### Finding the number of layers at which WTeS (P6_3mc) reaches a chosen energy above the bulk

For WTeS (P6_3mc), the question is what number of layers gives an energy above the bulk of 0.87 J/m², within 0.01 J/m². Runs at different settings were calculated in GPAW 26.7.0 with PBE+D3(BJ). Only a fixed set of settings is available for the runs, namely 1, 2, 3 and 5 layers.

At 5 layers, the first calculation gives 0.89 J/m². Since the first result was too high and it came from the setting at the very end of the range, the search had to move in the only direction left. This led to 3 layers, which gave 0.87 J/m². Since this lies within the tolerance, no further runs are needed.